Question: which of 9 crystals of space group I4mm reaches a maximum instantaneous d-shell moment of 1.123 μB, to within 0.050 μB? Candidates are run one after another with PBEsol+DMFT in w2dynamics 1.1.5 on the bands of Quantum ESPRESSO 7.5. The structures used here come from an earlier relaxation with r2SCAN. The DMFT results are for the paramagnetic state at 600 K.

The maximum lasting d-shell moment of every candidate is already known from earlier calculations:

```
candidate	max. lasting moment of a d shell (μB)
Ti2V2Si4As3P	0.13
Ca3HfMoO7	1.00
MnAlRe	0.25
Ta2V2Si4AsP3	0.08
SrRhGe3	0.04
SrNiGe3	0.03
Ca3HfCrO7	1.97
Ta2V2Si4As3P	0.10
V2MnGaCo4	3.32
```

In earlier results for crystals of space group I4mm, the ones with a larger maximum lasting d-shell moment have mostly had a larger maximum instantaneous d-shell moment too. We use this to pick the next candidate.

1. The search begins with MnAlRe, at 1.932 μB.
2. Since that is too high, we pick SrNiGe3, whose maximum lasting d-shell moment is smaller at 0.03 μB. Its result is 0.973 μB.
3. Going by a linear estimate through the last two results, the target needs a maximum lasting d-shell moment of about 0.06 μB. Next is SrRhGe3, closest at 0.04 μB, which gives 1.136 μB.

That fits, so the search stops with this crystal.